Adjustment of the density of RuO2 (rutile) by variation of the strain along [110] under uniaxial stress

Sought is the strain along [110] under uniaxial stress at which RuO2 (rutile) has a density of 6.84 g/cm³ (within 0.01 g/cm³). Calculations with PBE in CP2K are used for this. No settings other than 0, +0.75, +1.5 and +2.25 % are accessible for the runs.

At 0 %, a value of 6.88 g/cm³ is found in the first run. It is known that stretching a crystal usually lowers its density. With the current value too high, the search was therefore moved to +1.5 %, which gave 6.81 g/cm³. A straight line through the last two runs reaches the target at about +0.86 %. The nearest available setting, +0.75 %, gives 6.84 g/cm³. The target of 6.84 g/cm³ is reached within the tolerance. No further settings were tried.

The table below lists every run described above, in the order in which it was performed.

```
strain (%)  density (g/cm³)
0                      6.88
1.5                    6.81
0.75                   6.84
```